We search for the biaxial strain in the (001) plane that brings the minimum direct gap of SnSiO4 (Cmmm) to 2.04 eV, within 0.02 eV, using PBEsol calculations in VASP. Only the settings -0.5, 0, +0.5 and +1 % are accessible to the calculations.

The first run, at 0 %, gives 2.07 eV. This lies above the target. To find the direction, a second run is made at -0.5 %, which gives 2.15 eV. That step led away from the target. Reversing to +1 % gives 1.91 eV. The target lies between the results at 0 % and +1 %, so +0.5 % is tried next. It gives 1.99 eV. Settings 0 % and +0.5 % are neighbours, and their results lie on either side of the target, 2.04 eV. Neither is within tolerance, so no setting qualifies. The closest result is 2.07 eV, for 0 %, and a straight line between the two reaches the target at about +0.19 %.

The runs, listed in the order in which they were made:

```
strain (%),minimum direct gap (eV)
0,2.07
-0.5,2.15
1,1.91
0.5,1.99
```